## Shear strain between [110] and [001] required for a target minimum direct gap in AlP (zinc blende)

We want to find the shear strain between [110] and [001] that brings the minimum direct gap of AlP (zinc blende) to 4.304 eV, within 0.010 eV. The minimum direct gap is calculated with G0W0@PBE, using VASP. The structures used here come from an earlier relaxation with LDA. Calculations can be run only at the following settings: 0, +1.12, +2.25 and +3.38 %.

The search begins at 0 %. The result is 4.370 eV. The starting setting sat at the edge of what is available, and the value it produced is too high. That leaves only settings on one side. Running +1.12 % next gives 4.310 eV. This meets the tolerance, and no further runs are needed.